# Finding the strain along [001] under uniaxial stress that gives Si2SnO6 (C2) a wanted uniaxial stress

The question here concerns Si2SnO6 (C2): what strain along [001] under uniaxial stress brings its uniaxial stress to -0.7 GPa, give or take 0.1 GPa? Calculations with rev-vdW-DF2, carried out in CP2K 2026.2, provide the answer. Runs can be made at -2, -1, +1 and +2 %, but not at values in between or beyond these.

Starting at +2 %, we obtain 1.4 GPa.

The result up to this point is too high. It is known that more stretching needs more tensile stress, so the setting has to be shifted accordingly, and with -1 % the calculation gives -0.7 GPa. With this result inside the tolerance, the search stops, having taken two runs in total.